## Search for the strain along [0001] under uniaxial stress that gives AlCo2Ag2As (P3m1) a target density

At which strain along [0001] under uniaxial stress does AlCo2Ag2As (P3m1) have a density of 7.79 g/cm³? A deviation of up to 0.01 g/cm³ is accepted. The search uses PBE calculations run in VASP 6.6.1. Only the settings 0, +1.5, +3 and +4.5 % are available for runs.

A first run at +3 % gives 7.73 g/cm³. The current value is too low. It is known that stretching a crystal usually lowers its density. The next setting is chosen on that basis. The run uses 0 %. It gives 7.85 g/cm³. Drawing a straight line through the last two runs puts the target at about +1.5 %. The run is made at +1.5 %, as close as possible. It gives 7.79 g/cm³. The tolerance is met. The search concludes with three runs in total.